Calculations with PW91 in PySCF are used to find the biaxial strain in the (0001) plane at which the band gap of Rb2PdC2 (P-3m1) comes to 1.59 eV, to within 0.01 eV. All calculations used structures that had previously been relaxed with PBE. Calculations are available only at -1.5, -0.75, 0, +0.75 and +1.5 %.

The search begins at 0 %, where the result is 1.54 eV. The value lies below the target, but with only one point the direction in which to proceed is undetermined. A run at +0.75 % gives 1.51 eV. A straight line through the last two runs reaches the target at about -1.25 %. The nearest available setting lies at -1.5 %, where the result is 1.59 eV. The value is thus close enough to the target of 1.59 eV, and the search concludes.